Goal: a density of states near the Fermi level of 0.707 states/eV per atom (within 0.007 states/eV per atom) for CdCuS2 (P-4m2), to be reached by adjusting the pressure. All runs used PBE in Quantum ESPRESSO. The runs were limited to 0, 2, 4 and 6 GPa. No other settings were possible.

A first calculation at 2 GPa gave 0.760 states/eV per atom. Too high. With only one point the direction was not known, so a second run followed at 4 GPa, giving 0.729 states/eV per atom. The last two results, joined by a straight line, put the target near 5.4 GPa. The next run was at 6 GPa, the closest available, and gave 0.695 states/eV per atom. The search stopped without success. Runs at the neighbouring settings 4 GPa and 6 GPa fell on either side of the target, 0.707 states/eV per atom, both outside the tolerance. 6 GPa was the closer, with 0.695 states/eV per atom. By linear interpolation the target corresponded to about 5.3 GPa.